For KZnAs (P6_3/mmc), at which strain along [0001] under uniaxial stress does the volume per atom come to 25.95 Å³ within 0.02 Å³? This is settled by PBEsol calculations in VASP. Worth bearing in mind that runs are limited to 0, +0.5, +1 and +1.5 %.

A first calculation at 0 % comes out at 25.84 Å³.

Because stretching a crystal usually gives it more volume, and the current value is too low, +0.5 % is the setting to try next. It gives 25.95 Å³.

That is near enough to 25.95 Å³. Search finished after two runs.